## Finding the strain along [001] under uniaxial stress that gives Si3N4 (I-43d) a target uniaxial stress

For Si3N4 (I-43d), the strain along [001] under uniaxial stress giving a uniaxial stress of −7.15 GPa within 0.80 GPa is sought through MACE-MPA-0 calculations in MACE. We considered exclusively the values -3, -1.5, +1.5 and +3 %.

We start at +1.5 % and obtain 3.76 GPa. At this stage the result is too high. It is known that more stretching needs more tensile stress. The search therefore moves to −1.5 %, which yields −3.71 GPa. Linear estimation from the last two points suggests about −2.9 %, so −3 % is run next, yielding −7.43 GPa. Agreement with the target of −7.15 GPa is within the tolerance, which concludes the search after three runs.

In order of execution, the calculations discussed above are as follows.

```
strain (%),uniaxial stress (GPa)
1.5,3.76
-1.5,-3.71
-3,-7.43
```